# Crystals of space group Cm: looking for a suitable Young's modulus

Among 14 crystals of space group Cm, the aim was to find one whose Young's modulus is 96.85 GPa, give or take 10.00 GPa. Each candidate was calculated in turn with PET-OMAD-S, using UPET. For each candidate, the volume per atom is known from earlier work, and I've listed it below.

```
candidate,volume per atom (Å³)
Ga5In2Sb5P2,27.29
Zn3Cd3Te5S,29.27
GaIn3AsN3,17.08
Al2In6AsN7,15.40
Zn5CdTe3Se3,26.08
Mg4Zn2Te3S3,26.12
Zr3HfC2N2,12.14
Ti2Ta4WC7,10.55
Cu3Ag2Pt,13.86
Y2ScAl8InN12,12.03
MgZn3Se4,23.30
V2W2B3C,9.40
In3SbAsP,29.15
Sc4GaInN6,11.11
```

Past results for crystals of space group Cm show the volume per atom and Young's modulus moving in opposite directions for the most part, with a larger volume per atom generally meaning a lower Young's modulus. That shaped the order of the search.

For Zr3HfC2N2, the first candidate, the Young's modulus came out as 378.80 GPa. Too high, so I moved to a crystal with a larger volume per atom, namely Mg4Zn2Te3S3 (26.12 Å³), which gave 42.48 GPa. A straight line through the last two results puts the target at a volume per atom of about 23.86 Å³. Of those left, MgZn3Se4 comes nearest with 23.30 Å³, and it gave 58.69 GPa. Drawing a straight line through the two latest results gives about 16.66 Å³ for the volume per atom. GaIn3AsN3, at 17.08 Å³, is the nearest of the remaining crystals, and its result was 101.62 GPa. So this is the crystal in question, and the search ended after four runs.